Tuning the in-plane stress of GaAlN2 (R3m) by biaxial strain in the (0001) plane

Goal: an in-plane stress of 3.43 GPa (within 0.70 GPa) for GaAlN2 (R3m), reached by changing the biaxial strain in the (0001) plane. Calculations were done with PBEsol in Quantum ESPRESSO. Calculations could be set up at -1.6, -0.8, +0.8 and +1.6 % and at no other settings.

At +1.6 %, the first calculation gave 7.05 GPa. Because more stretching needs more tensile stress and the last result was too high, the next setting followed directly: -0.8 %. Its run gave -3.82 GPa. Following a straight line through the last two points, the target should be reached near +0.80 %. We used +0.8 %, the nearest available setting, and obtained 3.63 GPa. It lay within the tolerance, and the search stopped there.